Pressure needed for a given product of resistivity and mean free path in TiAl (P4/mmm)

We search for the pressure that brings the product of resistivity and mean free path of TiAl (P4/mmm) to 8.717 ×10⁻¹⁶ Ω m². The tolerance is 0.020 ×10⁻¹⁶ Ω m². All runs use r2SCAN in the unnamed plane-wave code. Calculations can be done for 0, 2, 4, 6 and 8 GPa and for no other setting.

The search begins with a run at 0 GPa, which gives 9.152 ×10⁻¹⁶ Ω m². The first run sat at the edge of the available settings. Its value came out too high. All remaining candidates lie on one side, and 4 GPa is next. It yields 8.914 ×10⁻¹⁶ Ω m². By a linear estimate, the target lies at about 7.3 GPa. The next run is at 8 GPa, the nearest available setting. It yields 8.714 ×10⁻¹⁶ Ω m². This is close enough to the target of 8.717 ×10⁻¹⁶ Ω m². The search is complete.